At which biaxial strain in the (0001) plane does the minimum direct gap of LaY3O6 (R3) reach 4.647 eV, within 0.006 eV? We answer this with PBEsol calculations in VASP 6.6.1. The accessible settings are restricted to -1.5, -1, -0.5 and 0 %.

The first run, at 0 %, gives 4.452 eV. The first run used a setting at one end of the available range and gave a value below the target, so only settings on one side remain. The next run, at -1 %, gives 4.627 eV. The result moved toward the target without reaching it. A run further on, at -1.5 %, returns 4.643 eV. The search is complete after three runs, since this value matches the target within the tolerance.